The aim was to find, among 13 crystals that contain lithium, one whose shear modulus is 36 GPa to within 3 GPa, calculating candidates one after another with PBE in the unnamed plane-wave code. From earlier calculations, the candidates have the following values of formation energy.

```
candidate	formation energy (eV/atom)
Li2NbSbO6 (R-3)	-2.083
Li2ZnSeO (P4/mmm)	-1.304
Li2CuMo2O8 (P-1)	-1.828
LiBiO3 (R-3c)	-1.175
Na3Li5Se4 (P-43m)	-1.142
Li2TaNbO6 (R-3)	-2.621
Li7Sn2 (Cmmm)	-0.382
Na3LiNb2Sb2O12 (R3)	-2.013
Li4GaBSb2 (R-3m)	0.004
LiAgH2 (Pmn2_1)	-0.126
Li4MgHg3 (Im-3m)	-0.314
NaLiSc2Te4 (P4/mmm)	-1.033
NaLiTaNbO6 (R3)	-2.590
```

In earlier results for crystals that contain lithium, the shear modulus was mostly lower where the formation energy was higher. The search uses this as a guide.

For Li4MgHg3, the first candidate, the shear modulus is 16 GPa. The result is under the target, so the next choice was NaLiSc2Te4, with its lower formation energy of -1.033 eV/atom. It gives 25 GPa. The last two results, taken on a straight line, call for a formation energy near -1.912 eV/atom, and the best match remaining, Li2CuMo2O8 with -1.828 eV/atom, gives 35 GPa. Li2CuMo2O8 meets the target with 35 GPa, after three runs in total.